Target: a film height of 5.25 Å for In2SeS (single layer), within 0.01 Å. Variable: biaxial strain in its plane. Method: MS2 in GPAW. The available settings are restricted to -1.2, 0, +1.2 and +2.4 %.

The first run, at -1.2 %, gives 5.30 Å. The first run used the outermost setting and gave a value that is too high. Only settings on one side remain, so the next run uses 0 %. It gives 5.24 Å. That lies within the tolerance, so no further run is needed. Total: two runs. By interpolation, the value would equal 5.25 Å exactly at about -0.20 %.